We search for the biaxial strain in the (0001) plane that brings the volume per atom of ZrTe2 (CdI2 type) to 28.32 Å³ within 0.03 Å³, using PBE+D3(BJ) in GPAW. We can run calculations only at -0.5, 0, +0.5 and +1 %.

We start at -0.5 % and obtain 27.91 Å³. The current result is too low, and stretching a crystal usually gives it more volume. The search therefore tries 0 % next and obtains 28.12 Å³. The linear estimate from the last two runs puts the target near +0.48 %. We run the closest setting, +0.5 %, and get 28.33 Å³. This is close enough to 28.32 Å³ to meet the tolerance, so no further runs follow.

All runs described so far appear in the table below in the order they were made.

\begin{tabular}{lr}
\hline
strain (\%) & volume per atom (Å³) \\
\hline
-0.5 & 27.91 \\
0 & 28.12 \\
0.5 & 28.33 \\
\hline
\end{tabular}